## Selecting from crystals of space group P3m1 by maximum zone-centre phonon frequency without LO shift

We now ask which of 14 crystals of space group P3m1 has a maximum zone-centre phonon frequency without LO shift of 253.9 cm⁻¹, within 20.0 cm⁻¹, calculating the maximum zone-centre phonon frequency without LO shift for one candidate at a time with PBEsol in VASP.

Earlier calculations provide the bulk modulus for each of the candidates, and we collect these values in the table that follows.

\begin{tabular}{lr}
\hline
candidate & bulk modulus (GPa) \\
\hline
TiCrN & 229.88 \\
Cd6SeS5 & 59.89 \\
WMoC & 314.69 \\
TiNbB & 145.62 \\
Al4SbAs3 & 66.04 \\
AlCoCu & 148.52 \\
MgZn2TeS2 & 59.32 \\
Sn2PbC3 & 116.79 \\
Cd2TeS & 48.46 \\
Zn4SeS3 & 76.34 \\
LiAlS2 & 43.32 \\
MgBeCdS3 & 65.65 \\
Ga2InAs3 & 62.91 \\
ZrNb3C2N2 & 304.15 \\
\hline
\end{tabular}

Our choice is guided by earlier results for crystals of space group P3m1, in which a higher bulk modulus mostly went along with a higher maximum zone-centre phonon frequency without LO shift. The first candidate is Sn2PbC3, and the calculation gives a maximum zone-centre phonon frequency without LO shift of 630.5 cm⁻¹. As the last result is too high, we pick Cd2TeS, whose bulk modulus of 48.46 GPa is lower, and find 258.3 cm⁻¹. That falls within the tolerance, so the search ends here with this crystal after two runs.